Which of these 11 films that contain gadolinium has a maximum atomic spin moment of 6.891 μB, to within 0.010 μB? We work through them one at a time with PBEsol in the unnamed code. For each candidate, the mean nearest-neighbour distance is known from earlier calculations and is given in the following table.

```
candidate	crystal structure	film	mean nearest-neighbour distance (Å)
GdNbO4(001)	I4_1/a	5.5 Å	1.920
LiGdSe2(11-20)	R-3m	6.1 Å	2.698
Li3Gd2Ag5(110)	–	11 Å, Gd at the surface	2.816
GdGa2InO6(100)	–	13 Å, Gd at the surface	1.903
GdScPt6(111)	–	9 Å, Sc at the surface	2.788
Eu3Gd2O5(110)	–	9 Å, Gd at the surface	2.368
LaGdO3(11-20)	–	7 Å, La at the surface	2.262
GdScO3(001)	Pnma	10.9 Å	2.092
GdGaO3(001)	C2/m	5.8 Å	1.912
GdMgGa(10-10)	P-62m	18.8 Å	2.873
GdS(110)	rock salt	5.9 Å	2.709
```

To pick candidates we lean on earlier results for films that contain gadolinium: those with a larger mean nearest-neighbour distance mostly have a larger maximum atomic spin moment. We start with GdGaO3(001), which gives 6.676 μB. To bring the value up we choose a larger mean nearest-neighbour distance: Eu3Gd2O5(110) has 2.368 Å and gives 6.778 μB. From the two latest results, a straight line gives a mean nearest-neighbour distance of roughly 2.873 Å. Among those left, GdMgGa(10-10) is nearest with 2.873 Å, and its result is 7.051 μB. Too high. The next candidate is LiGdSe2(11-20), with a smaller mean nearest-neighbour distance of 2.698 Å, and it gives 6.894 μB. The result lies within the tolerance, so this crystal is the one we wanted.